The question is which of 11 crystals of two elements reaches a Fermi velocity of 4.9 ×10⁵ m/s within 0.2 ×10⁵ m/s. Calculations with LDA in SIESTA 5.4.2 address one candidate at a time. All crystal structures come from a prior relaxation with PBE+D3(BJ). Known mean atomic mass for all candidates:

| candidate | mean atomic mass (u) |
|---|---|
| ZrTe2 (CdI2 type) | 115.47 |
| TaS2 (R-3m) | 81.69 |
| WAs2 (I4/mmm) | 111.23 |
| Ca2P (R-3m) | 37.04 |
| IrTe2 (CdI2 type) | 149.14 |
| CuBi2 (I4/mmm) | 160.50 |
| WP2 (I4/mmm) | 81.93 |
| VSe2 (CdI2 type) | 69.63 |
| BiTe (rock salt) | 168.29 |
| BiTe (zinc blende) | 168.29 |
| TaTe2 (R-3m) | 145.38 |

The choice relies on earlier results for crystals of two elements: where the mean atomic mass is higher, the Fermi velocity is mostly higher. The search begins with BiTe (zinc blende), which gives 6.3 ×10⁵ m/s. A candidate with a lower mean atomic mass should bring the value down. The next one is TaTe2, whose mean atomic mass is 145.38 u, and it gives 5.0 ×10⁵ m/s. This crystal satisfies the search for 4.9 ×10⁵ m/s. Total: two runs.